Goal: a minimum direct gap of 1.40 eV, within 0.10 eV. Candidates: 9 crystals that contain zinc. Method: r2SCAN in the unnamed code, one candidate per run.

The table lists the formation energy for each candidate. These values come from earlier calculations.

\begin{tabular}{lrr}
\hline
candidate & structure & formation energy (eV/atom) \\
\hline
Zn5HgTe5S & P3m1 & -0.5085 \\
MgZn3C4N8 & R-3m & -0.2876 \\
ZnCd3HgSe5 & Cm & -0.6664 \\
ZnCu2SiSe2S2 & C2 & -0.5849 \\
ZnHgS2 & P3m1 & -0.5735 \\
Mg2Zn3CdO6 & R3 & -1.9563 \\
ZnCd3Se4 & P-43m & -0.7744 \\
Mg3ZnSi2O8 & R-3m & -2.8123 \\
MgZnO2 & Pmc2\_1 & -2.2513 \\
\hline
\end{tabular}

Earlier results for crystals that contain zinc give a useful rule. A higher formation energy mostly comes with a smaller minimum direct gap. So the formation energy guides the choice. We calculate Zn5HgTe5S first. It gives 0.27 eV. Too low. We move to a lower formation energy and pick ZnCd3HgSe5, whose formation energy is −0.6664 eV/atom. This gives 0.68 eV. A straight line through the last two results puts the target at a formation energy of about −0.9437 eV/atom. Of the remaining candidates, ZnCd3Se4 comes nearest (−0.7744 eV/atom). It gives 1.18 eV. This is too low. So the next crystal should have a lower formation energy. We take Mg2Zn3CdO6, with formation energy −1.9563 eV/atom. It gives 1.75 eV. Result: no match. By the search rule and the data so far, the formation energy should lie between −1.9563 eV/atom and −0.7744 eV/atom. The remaining candidates all fall outside this range. Closest result: ZnCd3Se4, with 1.18 eV.